Finding the pressure that gives LiZn (R-3m) a target Fermi velocity

Calculations with PBEsol in GPAW are used to find at which pressure the Fermi velocity of LiZn (R-3m) comes to 9.778 ×10⁵ m/s, within 0.010 ×10⁵ m/s. The choice of setting is limited to 0, 1.5, 3 and 6 GPa.

At 6 GPa, the first run gives 9.918 ×10⁵ m/s. The first run was at an end of the available range, and the result came out too high. This leaves settings on one side only. The next choice is 1.5 GPa, which gives 9.785 ×10⁵ m/s. The target is met within the tolerance, and the search is complete.